Among 13 crystals of four elements, we look for one that reaches a minimum direct gap of 0.7 eV, within 0.1 eV, calculating each candidate with LDA in SIESTA 5.4.2. We use crystal structures that r2SCAN+rVV10 relaxed beforehand.

The table below lists the mean atomic mass of each candidate, which is already known:

\begin{tabular}{lrr}
\hline
candidate & structure & mean atomic mass (u) \\
\hline
HfPt2SnSe8 & P2/m & 110 \\
GeSb2Te3Se & Pm & 111 \\
Ca2GeSnF8 & P4mm & 35 \\
AgPbBrO & P4/nmm & 103 \\
ZnCdSn2O4 & P4mm & 60 \\
SnBiSbTe4 & R-3m & 137 \\
CaZnSn2O4 & P4mm & 51 \\
NbSn2BiO6 & R3 & 64 \\
Mg2ZnGe3O6 & Pm & 36 \\
Ge2BiSbTe5 & R3m & 124 \\
Sc6Sn3Te11Se & Cm & 100 \\
Bi4Sb2Te8S & C2/m & 142 \\
Mg2ZnSn3O6 & Pm & 47 \\
\hline
\end{tabular}

Earlier results for crystals of four elements guide the search. In these crystals, the minimum direct gap is mostly smaller when the mean atomic mass is higher. The search starts with CaZnSn2O4, whose minimum direct gap comes out as 1.8 eV. The result lies above the target. We therefore turn to Sc6Sn3Te11Se, whose mean atomic mass of 100 u is higher, and obtain 0.7 eV. The crystal thus fulfils the condition, and the search ends after two runs.